At which biaxial strain in the (001) plane does the volume per atom of BaAl4 (I4/mmm) reach 23.72 Å³, within 0.07 Å³? Calculations with PBE+D3 in CP2K 2026.2 answer this. Runs can only be done at 0, +1.5, +3 and +4.5 %. Nothing in between is available.

We start at 0 % and obtain 23.24 Å³.

So far the result is too low. It is known that stretching a crystal usually gives it more volume. This points to +3 % as the next setting, and it gives 24.16 Å³.

The linear estimate from the last two runs puts the target near +1.6 %. We run at +1.5 %, the closest setting, and obtain 23.72 Å³.

This lies within the tolerance, and the search ends.